**Screening crystals of space group Pnma by formation energy**

We search 9 crystals of space group Pnma for one with a formation energy of -2.88 eV/atom within 0.10 eV/atom, calculating the formation energy with PBE+U in VASP for one candidate at a time. For each candidate, the volume per atom is known from earlier calculations and appears in the table below.

| candidate | volume per atom (Å³) |
|---|---|
| EuDyOsB2 | 19.4 |
| Nd2EuFeGe2 | 25.9 |
| TlNiCuO2 | 16.1 |
| GdMgSn | 26.1 |
| DyVO3 | 11.6 |
| Eu2MoB2 | 22.4 |
| LiMnCO4 | 11.9 |
| Li5EuIn | 22.6 |
| GdCo2Ge | 16.2 |

The choice follows a trend from earlier results for crystals of space group Pnma: those with a larger volume per atom mostly show a higher formation energy.

1. For Nd2EuFeGe2, the first candidate, we obtain a formation energy of -0.50 eV/atom.
2. The value exceeds the target, and we choose TlNiCuO2, whose volume per atom is smaller at 16.1 Å³. It gives -0.59 eV/atom.
3. To bring the value down, we select DyVO3, whose volume per atom of 11.6 Å³ is smaller, and obtain -3.31 eV/atom.
4. A linear estimate from the last two points suggests a volume per atom near 12.3 Å³. The closest remaining candidate is LiMnCO4, at 11.9 Å³, giving -2.08 eV/atom.

Search terminated without result. From the results so far and the search rule, the sought crystal should have a volume per atom between 11.6 Å³ and 11.9 Å³. None of the untried candidates falls in this interval. Closest value obtained: -3.31 eV/atom, for DyVO3.